Using B3LYP in the unnamed plane-wave code, the thickness of a film with (001) faces is varied until the band gap of YSc2N3 (Cmcm) lies within 0.03 eV of 1.82 eV. Structures used here come from an earlier relaxation with r2SCAN. The available settings were limited to 4.7, 7, 9.3 and 11.7 Å.

The search begins at 9.3 Å, with a result of 1.70 eV. Since the value is below the target and a single run gives no direction, a second run follows at 11.7 Å, giving 1.59 eV. Reversing direction, the next run is made at 4.7 Å and gives 2.15 eV. With the target bracketed by the runs at 4.7 Å and 9.3 Å, a setting in between, 7 Å, comes next and yields 1.80 eV. That result lies close enough to 1.82 eV, so no further run is needed.

The table that follows gives every run in the sequence in which it was carried out.

| thickness (Å) | band gap (eV) |
|---|---|
| 9.3 | 1.70 |
| 11.7 | 1.59 |
| 4.7 | 2.15 |
| 7 | 1.80 |